Which of these 10 films with (010) faces that contain lead has a surface energy of 0.50 J/m², within 0.03 J/m²? We'll check them one by one, using PBE in the unnamed plane-wave code.

Here is what earlier calculations give for the mean nearest-neighbour distance of each candidate.

```
candidate         crystal structure    film  mean nearest-neighbour distance (Å)
SnPb4Te2S3(010)                I4mm   6.2 Å                                 2.81
Sn3PbO8(010)                   Cmmm   6.9 Å                                 2.05
K2SiPbTe4(010)                 C2/m  10.5 Å                                 2.94
SiGe2Pb(010)                 Pmn2_1   8.5 Å                                 2.48
Na2Au2GePb(010)                  Cm   4.6 Å                                 2.72
YTaPb2O6(010)                  Amm2  12.4 Å                                 2.07
BaAu2PbO4(010)                 C2/m   5.7 Å                                 2.08
Si3Ge4SnPbC(010)                 Cm   5.8 Å                                 2.30
SnPbTe2(010)                   C2/m   4.6 Å                                 3.00
Ca2PbO4(010)                   Pbam  19.8 Å                                 2.24
```

Earlier results for films with (010) faces that contain lead show a pattern. Those with a larger mean nearest-neighbour distance mostly have a lower surface energy. We use that to pick the next candidate. Let's begin with Si3Ge4SnPbC(010). We get 0.57 J/m². Too high. So next we want a larger mean nearest-neighbour distance. That's SiGe2Pb(010), at 2.48 Å. It gives 0.51 J/m². That is close enough to 0.50 J/m². We are done after two runs.